A crystal with a wanted elastic constant C33 among crystals that contain tungsten

Among 11 crystals that contain tungsten, we search for one with an elastic constant C33 of 775.61 GPa within 20.00 GPa, calculating each candidate separately with PET-OMat-S in UPET. From earlier calculations we already have the formation energy for every candidate:

```
candidate  structure  formation energy (eV/atom)
Ta2Nb2WB5       R-3m                     −0.5515
Au4W            I4/m                      0.3919
Ta4WCN4         P3m1                     −0.8583
Nb4WCN4         P3m1                     −0.8199
Co4W            I4/m                      0.0334
Zr2W3N5         R-3m                     −0.6363
V4WCN4          P3m1                     −0.8879
WSnS4          P-4m2                     −0.4749
AlCu2W        P4/mmm                      0.0500
Nb2Co9W          R3m                     −0.1433
V3WSi2C2        P3m1                     −0.4334
```

Here we rely on earlier results for crystals that contain tungsten, in which a higher formation energy mostly goes together with a lower elastic constant C33.

Starting with Nb4WCN4, the calculation gives an elastic constant C33 of 701.73 GPa. Too low, then. Next is V4WCN4, whose formation energy of −0.8879 eV/atom is lower, and it yields 783.64 GPa. Here we have found the crystal in question, and no further run is needed.